Which of 8 crystals of space group P4/mmm that contain tellurium has a density of 9.925 g/cm³, within 0.100 g/cm³? To answer this, the candidates are calculated one at a time with r2SCAN in the unnamed code.

The table lists each candidate with its mean atomic mass, which is already known.

```
candidate  mean atomic mass (u)
Ca2TeSe                      72
Sr2TeS                       84
Cd2TeO                       92
Sr2TeO                       80
HgTe                        164
Sn2TeSe                     111
NaScTe2                      81
Ba2TeS                      109
```

Earlier work on crystals of space group P4/mmm that contain tellurium gives a rule. A higher mean atomic mass mostly means a higher density. The search follows this rule.

The search begins with Ca2TeSe, which gives 4.044 g/cm³. The result is too low. The next candidate is Sn2TeSe, with a higher mean atomic mass of 111 u. It gives 6.170 g/cm³. This is too low. So the next candidate should have a higher mean atomic mass. It is HgTe, with a mean atomic mass of 164 u. It gives 9.916 g/cm³. So this crystal meets the target of 9.925 g/cm³. The search stops.